Target mean nearest-neighbour distance within crystals that contain indium

Among 14 crystals that contain indium, one with a mean nearest-neighbour distance of 2.127 Å is sought. The tolerance is 0.040 Å. Calculations run one by one with CP2K 2026.2 and LDA. For each candidate, the mean atomic mass is known in advance:

| candidate | structure | mean atomic mass (u) |
|---|---|---|
| ScInN2 | I4_1/amd | 47 |
| AlGaIn2Sb3As | Amm2 | 96 |
| AlInCu2O4 | C2/m | 42 |
| AlIn5P2N4 | Cm | 60 |
| InGeSbTe4 | R3m | 117 |
| Al2In2BiP3 | Pm | 73 |
| InSb | Pmmn | 118 |
| AlIn2AsP2 | I-4m2 | 66 |
| Al4GaInN6 | Cm | 31 |
| Al2In4P3N3 | Cm | 54 |
| GaInSbAs | Cm | 95 |
| Al2InBAs4 | P3m1 | 60 |
| GaIn7Sb8 | P-4m2 | 115 |
| Ga5InN6 | Cm | 46 |

Among crystals that contain indium, a higher mean atomic mass mostly goes with a larger mean nearest-neighbour distance. This rule comes from earlier results. It is used to pick the next candidate.

The calculation for GaInSbAs comes first. Its mean nearest-neighbour distance is 2.559 Å.

This is above the target. The next candidate should have a lower mean atomic mass. The choice is Al2InBAs4 (60 u), which gives 2.328 Å.

The value is too high. The search moves to a lower mean atomic mass. For AlInCu2O4, with 42 u, the result is 1.877 Å.

The last two results, joined by a straight line, suggest a mean atomic mass of about 52 u. Among those left, Al2In4P3N3 (54 u) is closest, and it gives 2.107 Å.

This is the crystal sought. The search stops after four runs.